In this exercise we ask at which strain along [100] under uniaxial stress the volume per atom of MgHg2Te2S (Imm2) reaches 29.31 Å³, within 0.01 Å³. We answer it with LDA calculations in GPAW 26.7.0. For this exercise, a calculation can be done at -1, 0, +1 and +2 %, but not in between or beyond these values.

As a starting point we take 0 %, which gives 29.35 Å³. The current value is too high, and stretching a crystal usually gives it more volume. Both together point to -1 % as the next setting. Running it gives 29.31 Å³. We are within the tolerance now, and the search stops.